HfC (rock salt): finding the pressure that gives a chosen maximum zone-centre phonon frequency without LO shift

Which pressure puts the maximum zone-centre phonon frequency without LO shift of HfC (rock salt) at 425 cm⁻¹, within 3 cm⁻¹? Calculations with PET-MAD-S 1.6 in UPET settle it. Runs are only available at 0, 4, 8 and 16 GPa.

At 0 GPa the result is 411 cm⁻¹. The value from the first run, at the edge of the available settings, is too low. That leaves one direction only, and 4 GPa gives 427 cm⁻¹. This is within the tolerance, and the search is done. An interpolation between the runs puts exactly 425 cm⁻¹ at about 3.50 GPa.